# Finding the biaxial strain in the (001) plane at which Mg3ZnO4 (Pm-3m) reaches a given minimum direct gap

Calculations with HSE06@PBE in GPAW are used to find the biaxial strain in the (001) plane that brings the minimum direct gap of Mg3ZnO4 (Pm-3m) to 4.72 eV, within 0.02 eV. Structural relaxation preceded these calculations and used PBE. Calculations are available only at the following settings: -1, 0, +1 and +2 %.

A first run is made at 0 %. It gives 4.87 eV. A second run is needed to find the direction, since the value is too high. At -1 % it gives 4.94 eV. By a linear estimate, the target lies at about +2.1 %. The next run uses the nearest available setting, +2 %, and gives 4.61 eV. A straight line through the two latest runs gives about +1.0 %. Rounded to the nearest setting, +1 %, the run yields 4.73 eV. This is within the tolerance, which ends the search after four runs.